Control of the lattice thermal conductivity at 300 K of SrTe (rock salt) by the pressure

For SrTe (rock salt), we search for the pressure that gives a lattice thermal conductivity at 300 K of 16 W/(m K), within 1 W/(m K), using PET-MAD-S 1.6 as implemented in UPET. We compute this quantity only at 0, 1, 2 and 4 GPa.

At 0 GPa, the calculation yields 10 W/(m K). Because the first run sits at an extreme setting and its value falls short of the target, every remaining candidate lies on one side. The next run uses 1 GPa and yields 11 W/(m K). We continue in the same direction to 2 GPa, because the last step did not go far enough, and obtain 13 W/(m K). Drawing a straight line through the two latest results places the target at about 3.5 GPa. At the nearest setting, 4 GPa, we find 16 W/(m K). With this value inside the tolerance around the target of 16 W/(m K), the search concludes.